## Selection of a candidate from crystals that contain antimony on the basis of density of states near the Fermi level

We sought, among 10 crystals that contain antimony, a crystal with a density of states near the Fermi level of 0.419 states/eV per atom, within 0.010 states/eV per atom. The density of states near the Fermi level was calculated for one candidate at a time with PBE+D3(BJ) in CP2K. The structures employed here were taken from earlier relaxations performed with PBE. The table below lists the candidates together with their mean atomic mass, which is known in advance.

| candidate | structure | mean atomic mass (u) |
|---|---|---|
| AlGaSbN | Pmm2 | 58 |
| La2Tl2Sb2O | Imm2 | 135 |
| AlGaSbN | Cm | 58 |
| InSb | Pmmn | 118 |
| ZnSiSbAs | R3m | 73 |
| Ga2In2SbN3 | Pm | 67 |
| AlGa3Sb2N2 | Pmm2 | 63 |
| InAu2SnSb2 | R3m | 145 |
| Ba2AlSb | Amm2 | 106 |
| BiSbTe2Se | Imm2 | 133 |

The choice of the next candidate draws on earlier results for crystals that contain antimony, in which a higher mean atomic mass was mostly accompanied by a higher density of states near the Fermi level.

1. The first calculation, for AlGaSbN (Cm), yields a density of states near the Fermi level of 0.192 states/eV per atom.
2. Being below the target, this result points to a higher mean atomic mass. InSb, with 118 u, was therefore calculated next and gives 0.423 states/eV per atom.

This is the crystal sought, identified after two runs.